The target is a bulk modulus of 90.77 GPa ± 4.00 GPa. Among 11 crystals that contain gallium, candidates are calculated one by one using MACE-MPA-0 (MACE 0.3.16).

The volume per atom of the candidates, known from previous calculations, is listed below.

| candidate | structure | volume per atom (Å³) |
|---|---|---|
| AlGa2AsP2 | P3m1 | 21.69 |
| ZnAl3GaCdO8 | R3m | 10.55 |
| GaIn3SbAs3 | Pmm2 | 29.73 |
| Ga8Sb3As3P2 | P3m1 | 25.26 |
| Ga3CuAs2Se2 | P-4m2 | 23.26 |
| AlGaIn2As4 | P-42m | 26.58 |
| Ga2In6SbAsP6 | Cm | 26.57 |
| Mn3Ga2Fe3C2 | P-4m2 | 11.19 |
| YGaH2O4 | Pm | 10.03 |
| GaP | NiAs type | 17.07 |
| Ti4Al3Ga | Pmmm | 16.00 |

Among crystals that contain gallium, previous calculations indicate that those with a larger volume per atom mostly have a lower bulk modulus, which is used to select the next candidate.

Initial candidate: GaIn3SbAs3, with 49.50 GPa. The result is too low. Next is a crystal with a smaller volume per atom: AlGa2AsP2, with 21.69 Å³. It gives 82.42 GPa. The last value lies below the target. Moving to a smaller volume per atom, GaP (17.07 Å³) is calculated, and 92.66 GPa is obtained. This crystal is therefore identified as the one sought, and no further candidates are examined.